The task: find the strain along [0001] under uniaxial stress at which CoSn (P6/mmm) has a uniaxial stress of -4.330 GPa, give or take 0.800 GPa. Each trial is an LDA calculation run in VASP. Only the settings -3, -1.5, +1.5 and +3 % are open to us, so we work with these.

As a starting point we take -3 %, which gives -8.986 GPa. The current value is too low, and more stretching needs more tensile stress. Both together point to -1.5 % as the next setting. Running it gives -4.309 GPa. That is close enough to the target of -4.330 GPa, and we can stop.